## Search among crystals of space group R3m for a given minimum direct gap

Aim: find which of 11 crystals of space group R3m has a minimum direct gap of 4.3 eV, within 0.2 eV. The minimum direct gap is calculated with HSE06 in VASP, one candidate at a time. Before these calculations, the structures had been relaxed with PBE.

The candidates, with their known mean atomic mass:

```
candidate   mean atomic mass (u)
SiGeSn2                       85
AlInCdO4                      45
Ga2In2AsP3                    67
ScAlN2                        25
Mg2AsF                        36
Mg2AsCl                       40
ScInN2                        47
Mg2AsBr                       51
BaCO3                         39
ZnSnTeSe                      98
Cd5Te4S                      110
```

The choice uses a trend seen before in crystals of space group R3m. Crystals of this kind with a higher mean atomic mass mostly have a smaller minimum direct gap.

The search starts with Mg2AsCl. Result: 0.6 eV.

The result is too low. Next is a crystal with a lower mean atomic mass: ScAlN2, with 25 u. It gives 4.4 eV.

This crystal meets the target. The search is complete.